Which biaxial strain in the (001) plane gives PtS (P4_2/mmc) a minimum direct gap of 0.447 eV? A deviation of up to 0.002 eV is accepted. The minimum direct gap is calculated with LDA in Elk. The geometries come from an earlier relaxation with PBEsol. Only -2, -1, 0, +1 and +2 % are open to calculation.

At +2 %, the result is 0.451 eV.
The value from the first run is too high. That run used an extreme setting, so every remaining setting lies on one side. We try 0 % next and get 0.421 eV.
The target lies between the results at 0 % and +2 %. So we try +1 %, between them. It gives 0.441 eV.
No setting meets the target of 0.447 eV. The neighbouring settings +1 % and +2 % bracket it, but neither result is within the tolerance. The closer one is +2 %, with 0.451 eV. A straight line between the two results reaches 0.447 eV at about +1.6 %.